Screening chlorine-doped crystals that contain sulfur for a target change in volume per atom

Which of 10 chlorine-doped crystals that contain sulfur has a change in volume per atom of 0.434 %, within 0.030 %? I calculate the change in volume per atom candidate by candidate with PBE+D3(BJ) in VASP. The table below lists the distance to the site's neighbours of each candidate, taken from earlier calculations.

\begin{tabular}{lrrr}
\hline
candidate & crystal structure & defect & mean distance to neighbours (Å) \\
\hline
Mo4Se7S & P3m1 & Cl-doped, cell of 36 atoms & 2.480 \\
WMoSe2S2 & P3m1 & Cl-doped, +1.5\% biaxial strain in the (0001) plane, cell of 24 atoms & 2.512 \\
Sn2SeS3 & P2/m & Cl-doped, cell of 24 atoms & 2.762 \\
GaIn3Se2S2 & P3m1 & Cl-doped, cell of 32 atoms & 2.619 \\
TaPtSeS3 & P3m1 & Cl-doped, cell of 24 atoms & 2.522 \\
ZrTiSe2S2 & P3m1 & Cl-doped, −3\% biaxial strain in the (0001) plane, cell of 24 atoms & 2.606 \\
Sb4Te3S3 & Cm & Cl-doped, cell of 30 atoms & 2.929 \\
HfS2 & CdI2 type & Cl-doped, −3\% biaxial strain in the (0001) plane, cell of 27 atoms & 2.629 \\
MoSeS & C2/m & Cl-doped, cell of 24 atoms & 2.491 \\
BiSbTe2S & R3m & Cl-doped, cell of 35 atoms & 3.082 \\
\hline
\end{tabular}

Guide for the search: among chlorine-doped crystals that contain sulfur, earlier results show that a larger distance to the site's neighbours mostly comes with a larger change in volume per atom. The first candidate is Cl-doped Mo4Se7S, which gives −0.684 %. Too low. The next candidate has a larger distance to the site's neighbours: Cl-doped Sb4Te3S3 (2.929 Å). The result is 0.435 %. This is the crystal sought. The search is complete.